ReO3 (ReO3 type): setting the volume per atom by changing the biaxial strain in the (110) plane

This search looks for the biaxial strain in the (110) plane at which the volume per atom of ReO3 (ReO3 type) comes to 13.45 Å³, within 0.01 Å³. Each run uses WC in SIESTA. Only the values 0, +0.5, +1 and +1.5 % can be sampled in the calculations.

A first run at 0 % yields 13.30 Å³.

The last value was too low. It is known that stretching a crystal usually gives it more volume. This points to +1 % as the next setting. The run gave 13.46 Å³. This meets the target of 13.45 Å³ within the tolerance. The search ends.